This section asks which of 14 crystals of space group Cc reaches a band gap of 1.204 eV, to within 0.100 eV. Candidates are calculated one by one with SCAN in VASP. Before these calculations, all structures were relaxed with PBEsol. The following table lists the mean atomic mass, which is known for every candidate.

```
candidate,mean atomic mass (u)
HfSi2N4,41.5
TaNbSb2,129.3
Cu2SnS3,57.0
AlGa3Sb4,90.4
SiGeN2O,28.9
Ge2SnN4,45.7
Ge2SiN4,32.8
HfGe2N4,54.3
Si2GeN4,26.4
Al2AsP,40.0
Si2PbN4,45.6
Zn3GaBN4,37.0
Al2GaSb3,81.5
Zn3AlGaN4,38.8
```

Earlier results for crystals of space group Cc show that those with a higher mean atomic mass mostly have a smaller band gap. This guides the choice of candidates. Beginning with Cu2SnS3, the calculated band gap is 0.000 eV. A result that is too low calls for a lower mean atomic mass. The candidate Ge2SiN4 has 32.8 u. It yields 3.079 eV. A straight line through the last two results puts the target at a mean atomic mass of about 47.5 u. Of the crystals left, Ge2SnN4 comes nearest (45.7 u) and gives 1.224 eV. The target was 1.204 eV, and this result lies within the tolerance. This crystal is therefore the one that was sought.